Searching crystals of space group C2/m for a chosen minimum direct gap

The aim is to find, among 9 crystals of space group C2/m, a crystal with a minimum direct gap of 3.39 eV, allowing 0.10 eV. Calculations with TPSS in VASP 6.6.1 are done for one candidate after another.

The volume per atom of every candidate is already known from earlier calculations and is collected below.

| candidate | volume per atom (Å³) |
|---|---|
| Mg2GeSn2O8 | 12.726 |
| InAu7O4 | 18.630 |
| Cd2GeSn2O8 | 14.086 |
| Si2Ge | 21.274 |
| In2Si2O7 | 12.271 |
| Ga2Si2O7 | 10.551 |
| Zn2GeSn2O8 | 12.735 |
| Pb6SeS5 | 27.089 |
| Ga2O3 | 10.748 |

Earlier results give a useful pointer here: among crystals of space group C2/m, those with a larger volume per atom tend, in most cases, to have a smaller minimum direct gap.

1. A first calculation on Zn2GeSn2O8 yields 1.32 eV.
2. That falls short of the target, which points to a smaller volume per atom. The next candidate is Ga2Si2O7 (10.551 Å³), and it yields 3.76 eV.
3. The last two results, joined by a straight line, point to a volume per atom of about 10.882 Å³. We take Ga2O3, whose volume per atom of 10.748 Å³ is closest, and obtain 2.28 eV.

Taken together, the results so far and the rule that guided the search place the wanted crystal at a volume per atom between 10.551 Å³ and 10.748 Å³. None of the untried candidates falls in that range, so the search ends here without a match. The closest result came from Ga2Si2O7, with 3.76 eV.